At what biaxial strain in the (001) plane does Pd2SiGe (Pmn2_1) have a mean nearest-neighbour distance of 2.506 Å, to within 0.001 Å? I find out with calculations in CP2K 2026.2, using PBE. Only the settings -0.75, 0, +0.75 and +1.5 % are open to calculation.

The run at 0 % comes first and gives 2.501 Å. So far the result is too low. It is known that stretching a crystal usually moves its atoms apart. This points me to +1.5 %, and that run gives 2.510 Å.

A straight line through the last two runs reaches the target at about +0.83 %. The nearest setting available is +0.75 %, which gives 2.506 Å. This is within the tolerance, so I stop here.